The objective was a mean nearest-neighbour distance of 2.4143 Å (tolerance 0.0010 Å) for Al2GaSbP2 (P3m1), adjusted through the strain along [0001] under uniaxial stress. Runs were done in VASP with PBEsol. No runs could be made outside the settings 0, +1, +2 and +3 %.

The starting point was 0 %. The result was 2.4062 Å. The last result was too low. The next setting, +1 %, was chosen on the side indicated by the fact that stretching a crystal usually moves its atoms apart. It gave 2.4146 Å. This satisfied the target value, 2.4143 Å, within the tolerance. The search was stopped after two runs. The runs, interpolated, gave about +0.96 % as the setting for exactly 2.4143 Å.